**Films with (11-20) faces: identification of a crystal with a target surface energy**

This section searches 15 films with (11-20) faces for a surface energy of 1.20 J/m², within 0.04 J/m². Calculations are done individually with UPET, using PET-MAD-S 1.6+D3(BJ).

Values of mean nearest-neighbour distance for each candidate, from earlier calculations, are listed below.

```
candidate         crystal structure    film  mean nearest-neighbour distance (Å)
AlGaIn2P4(11-20)               P3m1   4.0 Å                                 2.37
In5As2P3(11-20)                 R3m   4.2 Å                                 2.52
Al3GaAsP3(11-20)                R3m   3.9 Å                                 2.30
Cd2PCl(11-20)                  P3m1   4.3 Å                                 2.46
ZnHgTeSe(11-20)                 R3m   4.4 Å                                 2.51
Al4SbAs3(11-20)                 R3m   6.2 Å                                 2.46
SrBi2O6(11-20)                P-31m  11.2 Å                                 2.11
Ca2NCl(11-20)                 P-3m1   5.4 Å                                 2.36
Ag2IBr(11-20)                   R3m   4.5 Å                                 2.67
Zn2TeS(11-20)                   R3m   4.1 Å                                 2.34
CsRbTiF6(11-20)                P3m1  12.1 Å                                 2.09
GaInN2(11-20)                  P3m1   6.7 Å                                 1.94
Zn3Cd2S5(11-20)                 R3m   7.8 Å                                 2.32
CdHg4Te5(11-20)                 R3m   6.9 Å                                 2.79
CsRbSnF6(11-20)                P3m1   9.3 Å                                 2.17
```

For films with (11-20) faces, earlier results indicate that a larger mean nearest-neighbour distance mostly goes with a lower surface energy. The next candidate is chosen on this basis.

The search starts with Al3GaAsP3(11-20), which gives 0.87 J/m². Too low. Moving to a smaller mean nearest-neighbour distance, the next run is SrBi2O6(11-20) (mean nearest-neighbour distance 2.11 Å), with a result of 1.23 J/m². This crystal is the one sought, and the search ends.